Which of the crystals of space group Cmmm that contain tungsten reaches a chosen mean nearest-neighbour distance

We look among 8 crystals of space group Cmmm that contain tungsten for one whose mean nearest-neighbour distance equals 2.9143 Å to within 0.0300 Å. Each candidate in turn receives an RPBE calculation in SIESTA. For every candidate the mean atomic mass is already known. The table gives it.

```
candidate,mean atomic mass (u)
W2MoO9,50.64
Hf3WO8,70.61
WMo3O8,49.97
ZrW,137.53
WMo,139.90
HfWO4,71.05
Ti3WO8,37.95
Al2W,79.27
```

Within crystals of space group Cmmm that contain tungsten, a crystal with a higher mean atomic mass mostly also has a larger mean nearest-neighbour distance, according to earlier results. The choice of the next candidate rests on this. A first calculation, for Al2W, returns 2.6699 Å. Since the result falls short of the target, the next candidate has a higher mean atomic mass. We take ZrW (137.53 u) and find 2.9011 Å. This crystal matches the target 2.9143 Å and ends the search after two runs.